Goal: find which of 10 crystals that contain fluorine has a mean nearest-neighbour distance of 2.3695 Å, within 0.0200 Å. The mean nearest-neighbour distance is calculated for one candidate at a time with LDA in SIESTA 5.4.2.

For guidance, the known mean atomic mass of all candidates:

| candidate | structure | mean atomic mass (u) |
|---|---|---|
| SrCdSbF | P4/nmm | 85.20 |
| AlTlF4 | P4/mmm | 51.23 |
| Sn2AsF | Pmn2_1 | 82.83 |
| HgF2 | fluorite | 79.53 |
| AlPbS2F | P4/mmm | 63.46 |
| NbSe2F | Amm2 | 67.46 |
| RbY2AgF8 | P2/m | 43.59 |
| LiAg2F4 | spinel | 42.67 |
| RbNaPb2F6 | P4/mmm | 63.68 |
| BaLiF3 | cubic perovskite | 40.25 |

In crystals that contain fluorine, mean atomic mass is a useful guide, since earlier results mostly pair a higher mean atomic mass with a larger mean nearest-neighbour distance. The search begins with BaLiF3, whose mean nearest-neighbour distance is 2.1113 Å. To raise the result, the next crystal has a higher mean atomic mass: AlPbS2F, at 63.46 u. Its calculation gives 2.3074 Å. The last two results give a linear estimate of about 70.81 u for the mean atomic mass. Among the remaining crystals NbSe2F is closest, at 67.46 u. It gives 2.2365 Å. Against the rule of thumb, NbSe2F moved the result away from the target. So the mean atomic mass is not the only factor. Searching on. Since the value is too low, HgF2 is tried next for its higher mean atomic mass of 79.53 u. It gives 2.3666 Å. That matches the target of 2.3695 Å within the tolerance. Search done after four runs.